**Search over pressure for a prescribed mean nearest-neighbour distance of NaCoO2 (R-3m)**

Objective: find the pressure at which the mean nearest-neighbour distance of NaCoO2 (R-3m) reaches 2.012 Å within 0.003 Å. Each run is a PBE calculation in VASP 6.6.1. Runs are available only at the following settings: 0, 5, 10, 15 and 20 GPa.

The initial calculation at 0 GPa yields 2.050 Å. As pressure usually brings the atoms closer together, a value that is too high indicates on which side to continue. The next run uses 5 GPa and yields 2.030 Å.

From a linear estimate the target lies at about 9.5 GPa. At 10 GPa, the nearest available setting, the value is 2.013 Å. The search is terminated: the tolerance is satisfied after three runs.